Co3Ir (Pmm2): which share of Co replaced by Rh gives a mean nearest-neighbour distance of 2.567 Å, to within 0.009 Å? Calculations with PET-OMat-S in UPET 0.3.1 should answer this. Calculations are limited to the settings 0, 33.3, 66.7 and 100 %.

First run at 100 %: 2.705 Å.

An end setting was used first and its value is too high. Only one side is left to search, and 33.3 % comes next, with 2.561 Å.

This is close enough to 2.567 Å, so the search ends here, after two runs.